At which biaxial strain in the (001) plane does Zr3PbO4F6 (Fm-3m) attain a volume per atom of 12.35 Å³ (tolerance 0.01 Å³)? This is addressed with CHGNet 0.3.0 calculations performed in the chgnet package. Calculations are available only at the following settings: -1.5, -0.75, 0, +0.75 and +1.5 %.

The first setting, 0 %, yields 12.20 Å³. The current value is too low. Since stretching a crystal usually gives it more volume, the next run uses +0.75 % and gives 12.28 Å³. A linear fit to the two most recent results places the target near +1.41 %. At +1.5 %, the nearest setting available, the result is 12.35 Å³. As this is within tolerance of the target value, no further runs are needed.